### Worked problem: a target elastic constant C11 among crystals of four elements

From 9 crystals of four elements, find one with an elastic constant C11 of 207.14 GPa, to within 10.00 GPa. Candidates are calculated singly with PET-OMat-S in UPET. Given data: the mean nearest-neighbour distance of every candidate, taken from earlier calculations.

| candidate | mean nearest-neighbour distance (Å) |
|---|---|
| Zr2HfNbO8 (P-4m2) | 2.0728 |
| LiZnAuSn (F-43m) | 2.8712 |
| Co5Ni2SiGe3 (P-6m2) | 2.3336 |
| GaTlCo4Re2 (R-3m) | 2.4788 |
| CaZnGeSe3 (P-6) | 2.6903 |
| Al6Cu3PtRu2 (P4/mmm) | 2.5980 |
| MgCdHgS3 (P3m1) | 2.5242 |
| Mn3Co2PtSb3 (P3m1) | 2.5176 |
| CoIrRuSi6 (I4mm) | 2.3865 |

For crystals of four elements, earlier results suggest that a larger mean nearest-neighbour distance mostly comes with a lower elastic constant C11. The candidates are picked with this in mind.

1. First comes GaTlCo4Re2. Its elastic constant C11 is 313.56 GPa.
2. Above the target: a larger mean nearest-neighbour distance is needed, and CaZnGeSe3, at 2.6903 Å, gives 64.60 GPa.
3. Next comes Al6Cu3PtRu2, whose mean nearest-neighbour distance of 2.5980 Å is nearest to 2.5692 Å, where a straight line through the last two results reaches the target. It gives 210.37 GPa.

Match found. The search is complete after three runs.